Using MACE-MPA-0 in MACE 0.3.16, we searched for the strain along [1-100] under uniaxial stress at which the volume per atom of WMo2N3 (P-3m1) equalled 9.83 Å³ within 0.01 Å³. Calculations were limited to the settings -3, -2, -1 and 0 %.

A first run was made at 0 %. It gave 9.95 Å³. Given a value that was too high, and given that stretching a crystal usually gives it more volume, the search moved to -2 %. The calculation returned 9.87 Å³. Drawing a straight line through the last two results, we estimated the target at about -3.0 %. We ran at -3 %, the nearest available setting, and obtained 9.83 Å³. This was within the tolerance of the target, and the search ended after three runs.